Setting the lattice parameter a of TaNbCN (Cm) through the pressure

The question is at which pressure the lattice parameter a of TaNbCN (Cm) reaches 7.7345 Å, within 0.0020 Å. I answer it with PBE calculations in SIESTA. The available runs cover 0, 1.5, 3, 4.5 and 6 GPa, with nothing in between.

The first run, at 0 GPa, gives 7.7463 Å. So far the value comes out too high. I choose 1.5 GPa next because pressure usually shortens the lattice parameters, and it gives 7.7347 Å. That is within the tolerance, and the search stops here.